Out of 9 crystals that contain arsenic, we want the one with a mean nearest-neighbour distance of 3.363 Å within 0.030 Å. The mean nearest-neighbour distance comes from PET-OMat-S calculations in UPET, done candidate by candidate.

Each candidate's mean atomic mass is known in advance and given below.

| candidate | mean atomic mass (u) |
|---|---|
| CdAs2 (Pna2_1) | 87.42 |
| AlGa3SbAs3 (Pm) | 72.83 |
| CsLu2AsC (P4mm) | 113.96 |
| AlIn2SbAs2 (I-4m2) | 88.04 |
| CdSnAs2 (I-42d) | 95.24 |
| CsKBa4As2Br4 (Imm2) | 99.23 |
| Cs3As (Fm-3m) | 118.41 |
| In5As3P2 (Imm2) | 86.08 |
| V2Al3As3 (R32) | 50.95 |

For crystals that contain arsenic, earlier results show a mean nearest-neighbour distance that is mostly larger where the mean atomic mass is higher. We let this guide which candidate to try.

The first candidate is V2Al3As3. Its mean nearest-neighbour distance comes out as 2.573 Å. Too low. The next candidate is In5As3P2, with a higher mean atomic mass of 86.08 u, and it gives 2.614 Å. The result is below the target. We move to a higher mean atomic mass and pick Cs3As (118.41 u), which gives 3.902 Å. Drawing a straight line through the last two points, we expect the target near a mean atomic mass of 104.88 u. So we take CsKBa4As2Br4 (99.23 u) and get 3.363 Å. That is close enough to 3.363 Å, and this crystal is the one we were after.